For Cs2TeI6 (Fm-3m), the density should reach 4.756 g/cm³, within 0.030 g/cm³. The pressure needed is found with r2SCAN in GPAW. The choice is limited to 0, 0.5, 1, 1.5 and 2 GPa, since runs are possible only there.

The search starts at 1.5 GPa, which gives 5.034 g/cm³. 0.5 GPa comes next and gives 4.746 g/cm³. It was chosen because the value so far is too high and pressure raises the density.

This meets the target of 4.756 g/cm³ within the tolerance after two runs. By interpolation, the value 4.756 g/cm³ itself lies at about 0.535 GPa.